Of 12 crystals that contain lutetium, the aim was to identify one with a band gap of 4.17 eV, to within 0.10 eV. The band gap was obtained with PBE in the unnamed code, candidate by candidate. The following table lists the known mean atomic mass of each candidate.

| candidate | structure | mean atomic mass (u) |
|---|---|---|
| LuAlGa2O6 | R3 | 43.7 |
| LuCrO3 | Pnma | 55.0 |
| LuMnCoSi2 | I-4m2 | 69.0 |
| GdLuO3 | Pnma | 76.0 |
| La2Lu2Y2O9 | P3m1 | 63.3 |
| LuInO3 | R-3c | 67.6 |
| Lu4NbInO10 | Cc | 66.7 |
| LuScPt2Bi2 | R3m | 171.3 |
| K2LuAgCl6 | Fm-3m | 57.4 |
| LuScAlGaO6 | R3 | 41.3 |
| LuSe | rock salt | 127.0 |
| LuRuB4 | Pbam | 53.2 |

Among crystals that contain lutetium, earlier results had shown that a higher mean atomic mass was mostly accompanied by a smaller band gap. I used this to choose the next candidate.

1. Starting with LuRuB4, the band gap was found to be 0.00 eV.
2. The result was too low. A candidate with a lower mean atomic mass was therefore chosen, LuScAlGaO6 at 41.3 u, and it gave 4.20 eV.

The calculation for LuScAlGaO6 gave 4.20 eV, which met the target of 4.17 eV after two runs.